# Finding the biaxial strain in the (010) plane that gives TaNbAsP (Imm2) a chosen mean nearest-neighbour distance

In this part I wanted to find out at which biaxial strain in the (010) plane the mean nearest-neighbour distance of TaNbAsP (Imm2) reaches 2.530 Å, within 0.002 Å. To answer this I ran calculations with r2SCAN in VASP. I could only run the calculations at -3.6, -2.4, -1.2 and 0 %.

The first calculation was at -1.2 %, and the result was 2.543 Å. The value so far was too high. Since stretching a crystal usually moves its atoms apart, I moved to -3.6 %, which gave 2.520 Å. A linear estimate from the last two runs put the target at about -2.6 %. I could not use that value exactly, so I ran -2.4 % instead and obtained 2.531 Å. Because this result is within the tolerance of the target, I did not need any further runs.